For Si3SnO8 (P3), the biaxial strain in the (0001) plane is sought that gives a minimum direct gap of 5.372 eV, with a tolerance of 0.005 eV. All runs use HSE06@PBE in GPAW 26.7.0. Before these calculations, all structures were relaxed with PBEsol. Calculations can be carried out at the following settings only: -3, -1.5, 0, +1.5 and +3 %.

An initial run at 0 % returns 5.359 eV.

Too low. To learn which direction raises it, the next run is at -1.5 %, which gives 5.386 eV.

At this point the search stops without success. The results for the adjacent settings -1.5 % and 0 % lie on either side of the target of 5.372 eV, but neither is within the tolerance. Setting 0 % is the closer, with 5.359 eV. Drawing a straight line between the two results gives about -0.7 % for the target.